Among 11 crystals of space group F-43m, I searched for one whose band gap equals 3.82 eV to within 0.30 eV, using GLLB-SC calculations in GPAW 26.7.0, one candidate at a time. All calculations used structures that had previously been relaxed with PBEsol.

I used the already known mean atomic masses of the candidates, collected in the following table.

| candidate | mean atomic mass (u) |
|---|---|
| In2AsP | 83.88 |
| Si4GePbN8 | 36.02 |
| Si5PbN8 | 32.83 |
| ZrSiO4 | 30.55 |
| InAlSb2 | 96.33 |
| Si5SnN8 | 26.51 |
| SiGe5N8 | 35.95 |
| SnSiO4 | 35.13 |
| CsKAgBiBr6 | 96.83 |
| ZnSO4 | 26.91 |
| Si5GeN8 | 23.22 |

For crystals of space group F-43m, earlier calculations show that the band gap mostly falls as the mean atomic mass rises: a higher mean atomic mass usually comes with a smaller band gap. This guided my choice.

Starting with Si5GeN8, I obtain 5.74 eV. Since the result exceeds the target, the next candidate has a higher mean atomic mass. I took Si4GePbN8 (36.02 u) and obtained 3.14 eV. Drawing a straight line through the two most recent results gives a mean atomic mass of roughly 32.67 u. I therefore calculated Si5PbN8 (32.83 u), the nearest candidate left, and obtained 3.60 eV. This crystal is therefore the one I was looking for.